Determination of the pressure at which Y4SiO8 (C2/m) reaches a target minimum direct gap

Objective: find the pressure at which the minimum direct gap of Y4SiO8 (C2/m) reaches 4.332 eV within 0.008 eV. Each run is an r2SCAN calculation in VASP 6.6.1. Runs are available only at the following settings: 0, 1.5, 3 and 6 GPa.

At 0 GPa, the calculated value is 4.186 eV. Run 1 was made at an extreme setting, and its result was too low. The search therefore continues on one side only, with 1.5 GPa. Result: 4.226 eV. Assuming a linear dependence between the last two runs gives 5.5 GPa. The closest setting available, 6 GPa, yields 4.337 eV. This meets the target: at 6 GPa the value is 4.337 eV. The search used three runs.